This report follows a search among 14 crystals of space group P1. The target is a Young's modulus of 198.8 GPa within 7.0 GPa, and we calculate each candidate with PBEsol in the unnamed plane-wave code. For each candidate, the mean nearest-neighbour distance is already known from earlier calculations:

```
candidate     mean nearest-neighbour distance (Å)
Zn6Te2Se3S                                   2.46
TaV3O10                                      1.74
YAl6GaIn4N12                                 1.95
Cd2SiGeAsP3                                  2.35
K4Se3S3                                      2.59
B3PC6N2                                      1.59
TaNbV2O10                                    1.77
Na2H6SeSO10                                  1.35
MgGa2TeSe3                                   2.48
Al2In4SbAs4P                                 2.50
TiGe3N4O2                                    1.80
BeCu2GeTe3Se                                 2.37
ZnBe2Cd3Te6                                  2.54
AlInCu2SeS3                                  2.31
```

Earlier results for crystals of space group P1 show that those with a larger mean nearest-neighbour distance mostly have a lower Young's modulus, and this guides the choice.

First we calculate BeCu2GeTe3Se and obtain 77.5 GPa. Too low. We therefore turn to YAl6GaIn4N12, whose mean nearest-neighbour distance is smaller at 1.95 Å, and obtain 195.3 GPa. With this result the crystal matches 198.8 GPa, and the search stops after two runs.